For AlGe2SbTe5 (P3m1), we look for the biaxial strain in the (0001) plane at which the volume per atom comes to 27.437 Å³, within 0.060 Å³. Each run is a calculation with LDA in CP2K. Calculations are available only at the following settings: -2, -1, 0, +1 and +2 %.

At 0 %, the first calculation gives 27.176 Å³. The value so far is too low. Since stretching a crystal usually gives it more volume, the next setting should lie on the side this indicates, so we try +1 %. It gives 27.442 Å³. That is close enough to 27.437 Å³, and the search stops after two runs.